Task: find the strain along [100] under uniaxial stress that gives Fe2CoPd (P4/mmm) a volume per atom of 12.880 Å³, within 0.004 Å³. The answer comes from MACE-MPA-0 calculations done in MACE. The available settings are -0.8, 0, +0.8 and +1.6 %, and no others can be run.

At 0 %, the first value is 12.914 Å³. The current result is too high, and stretching a crystal usually gives it more volume. The search therefore continues with -0.8 %, which gives 12.882 Å³. This result is close enough to the target, so no further run is needed.